Matching a wanted elastic constant C12 within crystals of space group Fm-3m that contain oxygen

Target: elastic constant C12 of 112.1 GPa ± 2.0 GPa among 13 crystals of space group Fm-3m that contain oxygen. Candidates are calculated one by one with PET-OMat-S in UPET 0.3.1. The candidates and their volumes per atom, as found in earlier calculations, are as follows.

| candidate | volume per atom (Å³) |
|---|---|
| MnZn6O8 | 10.709 |
| BaSrHf2O6 | 14.506 |
| Ba2HgTeO6 | 15.774 |
| Ca2CrReO6 | 11.905 |
| Al2SnPbO6 | 10.859 |
| Sr2FeTeO6 | 13.172 |
| TaRuPb2O6 | 13.099 |
| Sr2FeOsO6 | 12.532 |
| NiMoPb2O6 | 12.825 |
| Sr2GaSbO6 | 12.719 |
| Sr2RuBiO6 | 14.993 |
| Sr2MnBiO6 | 13.824 |
| Ba2TaRuO6 | 13.669 |

Among crystals of space group Fm-3m that contain oxygen, a larger volume per atom has mostly gone with a lower elastic constant C12 in earlier results. The search uses this to pick candidates. The search starts at Sr2FeTeO6, which gives an elastic constant C12 of 80.2 GPa. To bring the value up, Al2SnPbO6 is chosen for its smaller volume per atom (10.859 Å³). Result: 111.5 GPa. This crystal matches the target within the tolerance, which ends the search after two runs.